Search over biaxial strain in the (0001) plane for a specified mean nearest-neighbour distance of MoP (NiAs type)

Target for this series: a mean nearest-neighbour distance of 2.4368 Å for MoP (NiAs type), within 0.0010 Å, by adjusting the biaxial strain in the (0001) plane. Calculations are done with LDA in CP2K. Only the settings -2, -1, 0, +1 and +2 % were available for the calculations.

The initial run at -1 % returned 2.4248 Å.

It is known that stretching a crystal usually moves its atoms apart. As the present value is too low, the search moved to +1 %, which gave 2.4375 Å.

The target is thus met within the tolerance, and the search concludes.

Exactly 2.4368 Å would correspond to approximately +0.89 %, by interpolation between the runs.